Which of 11 crystals with the half-Heusler structure that contain platinum has a maximum zone-centre phonon frequency without LO shift of 205 cm⁻¹, within 5 cm⁻¹? The maximum zone-centre phonon frequency without LO shift is calculated with PET-OMat-S in UPET for one candidate at a time.

The table below lists the bulk modulus of each candidate, taken from calculations made earlier.

```
candidate	bulk modulus (GPa)
GaInPt	85
TaTlPt	146
LaPtBi	78
TaGaPt	166
ZrPtGe	141
PdPtSi	173
CoPtGe	167
TaAlPt	165
TaInPt	156
NbGaPt	156
CuPtIr	192
```

The choice of candidates rests on earlier results for crystals with the half-Heusler structure that contain platinum: in these, a higher bulk modulus usually comes with a higher maximum zone-centre phonon frequency without LO shift. The calculation for the first candidate, TaTlPt, yields 164 cm⁻¹. This is too low, so a crystal with a higher bulk modulus comes next: PdPtSi, with a bulk modulus of 173 GPa. It gives 309 cm⁻¹. The value exceeds the target, so the search moves to a lower bulk modulus, taking NbGaPt (156 GPa). Its result is 208 cm⁻¹. This crystal is therefore the one sought, and the search ends.